At which biaxial strain in its plane does the ionisation energy of PbO (single layer) reach 4.13 eV, within 0.01 eV? AM05 calculations in SIESTA 5.4.2 answer this. No setting other than -0.5, 0, +0.5 and +1 % can be run.

The search starts at 0 %, which gives 4.18 eV. This is too high, and a single run does not show which way to go. A second run at +0.5 % gives 4.15 eV. The linear estimate from the last two runs is about +0.83 %. The closest setting available is +1 %, which gives 4.13 eV. That result meets the target of 4.13 eV within the tolerance. The search stops after three runs.